**The share of Rb replaced by Ag at which RbCl (rock salt) reaches a chosen transverse speed of sound**

The target is a transverse speed of sound of 1.676 km/s for RbCl (rock salt), with a tolerance of 0.010 km/s, and the setting to be varied is the share of Rb replaced by Ag. The calculations are done with PBEsol in VASP 6.6.1. It should be kept in mind that the runs are restricted to the settings 0, 25, 75 and 100 %.

The initial run is made at 75 % and gives 1.458 km/s. The value lies below the target. Since one run alone does not indicate the direction to take, a second calculation is done at 25 %, which gives 1.650 km/s. The change was in the right direction, though too small, and the setting is therefore taken further, to 0 %. The result is 1.713 km/s. The closest result is that of 25 %, with 1.650 km/s. It belongs to one of the two neighbouring settings 0 % and 25 %, whose results enclose the target of 1.676 km/s without either falling within the tolerance. A straight line between them reaches the target at about 15 %.